Finding the strain along [100] under uniaxial stress that gives Fe5CoNi2B8 (Pm) a chosen transverse strain

The task: find the strain along [100] under uniaxial stress at which Fe5CoNi2B8 (Pm) has a transverse strain of −0.34 %, within 0.07 %. We calculate with PBEsol in VASP 6.6.1. The answer has to come from a fixed set of settings, because runs are possible only at -2, -1, +1 and +2 %.

A first calculation at +2 % gives −0.67 %.
So far the result is too low. We know that a crystal that is stretched in one direction usually shrinks across it. This points us to +1 %, and the run there gives −0.34 %.
With this value inside the tolerance, the search is complete after two runs.